# Which of the crystals of space group Pm-3m that contain fluorine has the wanted Young's modulus

Which of 10 crystals of space group Pm-3m that contain fluorine has a Young's modulus of 58 GPa, within 2 GPa? The Young's modulus is calculated with PET-MAD-S 1.6 in UPET 0.3.1, one candidate at a time.

Earlier calculations already give the formation energy of each candidate. The table below lists them.

| candidate | formation energy (eV/atom) |
|---|---|
| CsK3F4 | −2.888 |
| CaPb3F8 | −2.999 |
| Cs3KF4 | −2.858 |
| Sr3CdF8 | −3.820 |
| BaSr3F8 | −4.250 |
| Ca3PF3 | −2.884 |
| Ca3NF3 | −3.125 |
| Na3AgF4 | −2.484 |
| Na4HF3 | −2.299 |
| Na4Br3F | −2.033 |

For crystals of space group Pm-3m that contain fluorine, the formation energy and the Young's modulus tend to move in opposite directions. Earlier results show that a higher formation energy mostly means a lower Young's modulus. The search follows that hint.

1. The first candidate is Na4Br3F. Its Young's modulus comes out at 36 GPa.
2. This is below the target. A candidate with a lower formation energy should help, and Na3AgF4 has one, at −2.484 eV/atom. Its result is 58 GPa.

That result is close enough to the target of 58 GPa. The search ends with this crystal.